Using PBEsol in GPAW 26.7.0, I searched for the biaxial strain in the (110) plane that brings the minimum direct gap of BeS (zinc blende) to 5.550 eV, within 0.010 eV. I took the crystal structures as relaxed with r2SCAN and did not relax them again. Runs can be done at -1.5, 0, +0.75 and +1.5 % and at no other setting.

My first run was at +0.75 %. It gave 5.356 eV. The result lies below the target, but one run says nothing about the direction, so I added a run at +1.5 %. That gave 5.178 eV. The last two runs put the target at about −0.07 % on a straight line. At 0 %, the nearest available setting, I got 5.518 eV. The direction was right, but the step was too short, so the next run was at −1.5 %. It gave 5.547 eV. Since this lies within the tolerance, no further runs were needed. The search took four runs in total.